**Search over pressure for a prescribed lattice parameter a of YAlO3 (cubic perovskite)**

The question is at which pressure the lattice parameter a of YAlO3 (cubic perovskite) equals 3.5896 Å, to within 0.0040 Å. It is answered by PBEsol calculations carried out in VASP 6.6.1. Runs are available only at the following settings: 0, 5, 10, 15 and 20 GPa.

At 10 GPa, the calculated value is 3.6249 Å. Because pressure usually shortens the lattice parameters, and the value obtained so far is too high, the search moves to 15 GPa. This run gives 3.6022 Å. The last two results, joined by a straight line, put the target near 17.8 GPa. The run is made at 20 GPa, the closest available setting, and gives 3.5813 Å. Since the target of 3.5896 Å lies between the results for the adjacent settings 15 GPa and 20 GPa, and neither is within the tolerance, the search stops here. Best result: 20 GPa, with 3.5813 Å. The straight line joining both results crosses the target at roughly 18.0 GPa.